**The effective hole mass of crystals that contain indium: selecting a candidate with a desired value**

Among 14 crystals that contain indium, a crystal is sought with an effective hole mass of 0.33 mₑ, within a tolerance of 0.01 mₑ. The effective hole mass of each candidate is calculated in turn with PBE+D3, using CP2K 2026.2.

Previous calculations supply the following values of the band gap for the candidates.

| candidate | band gap (eV) |
|---|---|
| InAlN2 (R3m) | 0.53 |
| GaIn2P3 (Imm2) | 0.71 |
| Zn4In2CuAgSe8 (Amm2) | 0.32 |
| AlGa6InAs6P2 (Cm) | 0.39 |
| Al3In2Sb4As (Imm2) | 0.42 |
| Al7InSb4As2P2 (Cm) | 0.70 |
| GaInS2 (R3m) | 0.83 |
| Al2GaInP4 (Pm) | 1.35 |
| AlInCu2Te4 (I-4) | 0.44 |
| AlGa4InAs6 (C222) | 0.31 |
| In2SeS (P-3m1) | 0.43 |
| AlIn2AsP2 (Cm) | 0.65 |
| InBiSe3 (P2_1/m) | 0.40 |
| Ga2InBiO6 (R-3) | 1.72 |

Previous results for crystals that contain indium indicate that the effective hole mass is mostly larger where the band gap is larger. This relation informs the selection.

The first candidate is AlGa4InAs6, for which the effective hole mass comes out as 0.06 mₑ.

The result lies below the target. A candidate with a larger band gap is therefore selected, namely InAlN2, at 0.53 eV, and its calculation yields 0.31 mₑ.

A straight line through the last two results places the target at a band gap of about 0.55 eV. Of the remaining candidates, AlIn2AsP2 comes closest, with 0.65 eV, and gives 0.15 mₑ.

For AlIn2AsP2, the value departs from the target rather than approaching it. This shows that the band gap is not all that matters, and further candidates are considered. Being too low, this value points to a crystal with a larger band gap. GaInS2, with 0.83 eV, is calculated next and gives 0.30 mₑ.

To raise the result, the search moves to a larger band gap, selecting Al2GaInP4 (1.35 eV). The value obtained is 0.34 mₑ.

This crystal thus satisfies the criterion, and the search ends here.